The goal here is to find, among 9 crystals of space group R3m, a crystal with a band gap of 0.521 eV, within 0.070 eV. Each candidate is calculated separately with PBE+U in Quantum ESPRESSO. The crystal structures were relaxed beforehand with PBE, a different method from the one used for these calculations.

For every candidate, the mean atomic mass is already known. It is given in the following table.

```json
[
  {"candidate": "Hg2TeSe", "mean atomic mass (u)": 151.94},
  {"candidate": "TiSnPb2O6", "mean atomic mass (u)": 67.70},
  {"candidate": "Zn2TeSe", "mean atomic mass (u)": 84.33},
  {"candidate": "MgZnO2", "mean atomic mass (u)": 30.42},
  {"candidate": "Zn4TeSeS2", "mean atomic mass (u)": 66.53},
  {"candidate": "Mg2ZnCdO4", "mean atomic mass (u)": 36.30},
  {"candidate": "Cd2TeSe", "mean atomic mass (u)": 107.85},
  {"candidate": "MgZn3HgTe5", "mean atomic mass (u)": 105.90},
  {"candidate": "Hg4TeSeS2", "mean atomic mass (u)": 134.13}
]
```

Among crystals of space group R3m, earlier results suggest that the band gap is mostly smaller when the mean atomic mass is higher. The search makes use of this trend.

A first calculation for MgZnO2 gives 1.776 eV.

That is too high. Moving to a higher mean atomic mass, we take Zn2TeSe, whose mean atomic mass is 84.33 u. Its result is 0.528 eV.

This crystal is the one we were looking for, so the search ends after two runs.